To settle which strain along [001] under uniaxial stress yields a band gap of 1.596 eV for ScInN2 (P-4m2), within 0.005 eV, a series of r2SCAN calculations was run in GPAW 26.7.0. The crystal structures used here had previously been brought to equilibrium with PBEsol. Runs are available at -1.2, 0, +1.2 and +2.4 % and at no other settings.

At -1.2 %, the opening run comes out at 1.704 eV. The search began at the edge of the range, where the result turned out too high. That narrowed the options to settings on one side only, and the following run, with 0 %, gives 1.669 eV.

A straight line through the last two runs reaches the target at about +2.5 %. The nearest available setting is +2.4 %, which gives 1.595 eV. At +2.4 %, with 1.595 eV, the target is reached after three runs.